Which strain along [0001] under uniaxial stress puts the uniaxial stress of MoSeS (P-6m2) at -0.4 GPa, allowing 0.1 GPa either way? Runs with LDA in SIESTA provide the answer. Runs were possible at a fixed set of values, namely -1, -0.5, +0.5 and +1 %.

A first run at -1 % returns -0.7 GPa. The value stands too low at this point. Because more stretching needs more tensile stress, the right move is clear. The search goes to -0.5 %. There it finds -0.4 GPa. With -0.4 GPa at -0.5 %, the target of -0.4 GPa is met. Two runs were needed in all.